Selection of a crystal from films that contain niobium for a set work function

The aim was to find which of 11 films that contain niobium had a work function of 4.39 eV, within 0.07 eV. The work function was calculated with r2SCAN in VASP for one candidate at a time. Previously calculated values of the mean nearest-neighbour distance for the candidates were as follows.

```
candidate       crystal structure    film  mean nearest-neighbour distance (Å)
NbP(11-20)                WC type   4.9 Å                                 2.50
Zr3HfNbN5(010)               Imm2   6.8 Å                                 2.19
HfTiNbC3(110)                I4mm   8.9 Å                                 2.16
Ti2NbCN2(010)                Imm2   8.6 Å                                 2.06
NbAl3(100)                 I4/mmm   3.8 Å                                 2.64
Ta2NbSi6(001)                C222  13.1 Å                                 2.58
Ta2NbIr(110)              Heusler   9.0 Å                                 2.71
NbW2(10-10)             CdI2 type   7.8 Å                                 2.60
Nb2MoSi6(001)                C222  13.1 Å                                 2.55
NbWGe4(110)                  C2/m  12.4 Å                                 2.66
Hf4NbC3N2(010)               Imm2   9.0 Å                                 2.18
```

In earlier results for films that contain niobium, crystals whose mean nearest-neighbour distance was larger mostly also had a larger work function. Candidates were chosen with this in mind.

The first calculation, for Ti2NbCN2(010), yielded 2.97 eV. Being too low, the result led to the choice of NbP(11-20), a crystal with a larger mean nearest-neighbour distance of 2.50 Å, which yielded 4.37 eV. This crystal matched the target of 4.39 eV, and the search ended after two runs.